**Finding a target change in volume per atom among point defects in crystals that contain nickel**

Starting from 12 point defects in crystals that contain nickel, candidates were calculated one by one with MEAM in LAMMPS to find one with a change in volume per atom of 0.397 %, within 0.070 %. Earlier calculations had already given the distance to the site's neighbours for every candidate, as shown in the following table.

| candidate | crystal structure | defect | mean distance to neighbours (Å) |
|---|---|---|---|
| AlNi | CsCl type | Ti-doped, cell of 32 atoms | 2.6816 |
| MnFeNi6 | Fm-3m | Co-doped, cell of 32 atoms | 2.5161 |
| Fe2Co3Ni3 | Pmmm | 16.7% Mn | 2.5267 |
| Fe2Ni3 | R-3m | 8.33% Mn | 2.5122 |
| Ni | fcc | Pd-doped, cell of 27 atoms | 2.5258 |
| MnFe2Ni9 | P4/mmm | 11.1% Co | 2.5154 |
| MnCo4Ni3 | P-4m2 | 6.25% Fe | 2.5181 |
| MnNi3 | Cu3Au type | Cr-doped, cell of 32 atoms | 2.5138 |
| FeNi | P4/mmm | Co-doped, cell of 32 atoms | 2.5114 |
| Mn2Fe2CoNi11 | Pmmm | Cr-doped, cell of 32 atoms | 2.5090 |
| Fe2Ni | I4/mmm | 25% Cr, −2% biaxial strain in the (001) plane | 2.5299 |
| MnFeCoNi5 | P4/mmm | Cr-doped, cell of 32 atoms | 2.5110 |

Candidates were chosen using a trend seen in earlier results for point defects in crystals that contain nickel, where a larger distance to the site's neighbours mostly came with a larger change in volume per atom. The search began with Cr-doped MnFeCoNi5, whose change in volume per atom came out as -0.198 %. To raise the value, a larger distance to the site's neighbours was needed. Fe2Ni with 25% Cr, with a distance to the site's neighbours of 2.5299 Å, came next and gave 0.366 %. The value was within the tolerance, so this crystal was taken as the result of the search.